# Memo: which of the crystals that contain yttrium meets the wanted elastic constant C33

I am looking for a crystal among 12 crystals that contain yttrium whose elastic constant C33 is 374.9 GPa, give or take 10.0 GPa. Each candidate is calculated separately with PET-MAD-S 1.6 in UPET. The table below lists the mean nearest-neighbour distance of each candidate from earlier calculations.

| candidate | structure | mean nearest-neighbour distance (Å) |
|---|---|---|
| Y2ScInN4 | R-3m | 2.349 |
| Y5Al2N7 | R-3m | 2.330 |
| Y3ScGa4In4N12 | P3m1 | 2.226 |
| YNi2Si2 | I4/mmm | 2.436 |
| YSc2InN4 | P4mm | 2.231 |
| Y2InN3 | I4/mmm | 2.348 |
| YGaIn2N4 | P3m1 | 2.096 |
| LaYPt4Si4 | P4mm | 2.590 |
| NaYTeSe | R3m | 2.984 |
| Ca2Y2P2C | P-6m2 | 2.651 |
| YPb2 | P6/mmm | 3.229 |
| Y2GaInSe6 | P-3m1 | 2.765 |

Earlier results for crystals that contain yttrium show that those with a larger mean nearest-neighbour distance mostly have a lower elastic constant C33. This relation guides the choice among the candidates.

The first candidate is Y2ScInN4, with an elastic constant C33 of 339.3 GPa. That is too low, so the next candidate should have a smaller mean nearest-neighbour distance. I chose Y3ScGa4In4N12, whose mean nearest-neighbour distance is 2.226 Å. It gives 375.2 GPa. That settles it: Y3ScGa4In4N12 gives 375.2 GPa, which meets the target. Total: two runs.